## Target density of LaRh3 (R-3m): scan in strain along [11-20] under uniaxial stress

This section finds the strain along [11-20] under uniaxial stress giving LaRh3 (R-3m) a density of 10.099 g/cm³, within 0.006 g/cm³, using PET-OMat-S calculations in UPET. The permitted settings are -2, -1, 0, +1 and +2 %. No other values can be requested.

Run 1: -1 %, result 10.125 g/cm³. 0 % is chosen next. The value so far is too high, and stretching a crystal usually lowers its density. The run with 0 % gives 10.096 g/cm³. This is within the tolerance, and the search ends.